Question: which biaxial strain in the (10-10) plane gives Ba2SrSi6 (P-3m1) a density of 4.136 g/cm³, to within 0.008 g/cm³? Runs with GPAW at the PBEsol level settle it. Runs are available only at -1.5, -0.75, 0, +0.75 and +1.5 %.

Starting at 0 %, we obtain 4.077 g/cm³.

So far the result is too low, and stretching a crystal usually lowers its density. The search therefore moves to −1.5 %, with 4.159 g/cm³.

From a straight line through the last two runs, the estimate is −1.08 %. The run at −0.75 %, nearest to it, gives 4.118 g/cm³.

The search ends without a match. The target, 4.136 g/cm³, lies between the results for the neighbouring settings −1.5 % and −0.75 %, yet both miss it by more than the tolerance. −0.75 % comes closest, at 4.118 g/cm³. Linear interpolation puts the target near −1.08 %.